## Locating a wanted maximum atomic spin moment among crystals that contain gadolinium

Among 12 crystals that contain gadolinium, one with a maximum atomic spin moment of 7.421 μB within 0.020 μB is the goal. We compute the maximum atomic spin moment candidate by candidate with PBEsol in PySCF.

Earlier calculations give the density of states near the Fermi level of each candidate, as the table below lists.

```
candidate            DOS within 0.2 eV of the Fermi level (states/eV per atom)
GdZn2 (cubic Laves)                                                        0.6
GdFe2 (cubic Laves)                                                        1.1
GdCu (CsCl type)                                                           1.0
GdPt2 (cubic Laves)                                                        0.4
GdAs (rock salt)                                                           0.1
GdS (zinc blende)                                                          0.6
GdS (rock salt)                                                            0.4
GdCd (CsCl type)                                                           0.6
GdAgGe (P-62m)                                                             0.2
GdAs (NiAs type)                                                           0.2
GdCo3B2 (P6/mmm)                                                           0.6
GdPt3 (Cu3Au type)                                                         0.7
```

Earlier results indicate that, within crystals that contain gadolinium, the maximum atomic spin moment is mostly larger where the density of states near the Fermi level is higher. This trend guides the selection.

For the first candidate, GdZn2, the calculation gives 7.194 μB. The value lies below the target, and GdFe2, with a higher density of states near the Fermi level of 1.1 states/eV per atom, comes next. The calculation yields 7.568 μB. A linear estimate calls for a density of states near the Fermi level of about 0.9 states/eV per atom. The nearest candidate still untried is GdCu, at 1.0 states/eV per atom, and its result is 7.427 μB. This crystal fits the target of 7.421 μB, and the search concludes after three runs in total.